Using r2SCAN in VASP 6.6.1, we determine at which share of P replaced by N the lattice parameter c of GaP (R-3m) comes to 6.232 Å, within 0.050 Å. Keep in mind that runs exist only for 0, 25, 50, 75 and 100 %, so the answer must be one of these settings.

At 75 %, the starting point, the result is 6.018 Å. This is too low, and with only one run it is not yet clear which way to go. A second run is therefore made at 100 %, giving 5.839 Å. Drawing a straight line through the last two points gives about 45 % for the target. The nearest setting we can use is 50 %. It gives 6.202 Å. This is within the tolerance, so the search ends here.